### Finding the pressure that gives GaN (wurtzite) a chosen volume per atom

Which pressure gives GaN (wurtzite) a volume per atom of 11.48 Å³, to within 0.04 Å³? PET-OMat-S runs in UPET settle this. Runs are possible only at the following settings: 0, 3, 6 and 9 GPa.

At 0 GPa the first run gives 11.76 Å³. 6 GPa is chosen next, because the value is too high and pressure lowers the volume per atom. It gives 11.37 Å³. By a straight line through the last two points, the target lies at about 4.3 GPa. 3 GPa is nearest and gives 11.56 Å³. The target 11.48 Å³ lies between the results of the neighbouring settings 3 GPa and 6 GPa, yet both miss the tolerance. Closest: 3 GPa, giving 11.56 Å³. Linear interpolation puts the target at about 4.3 GPa.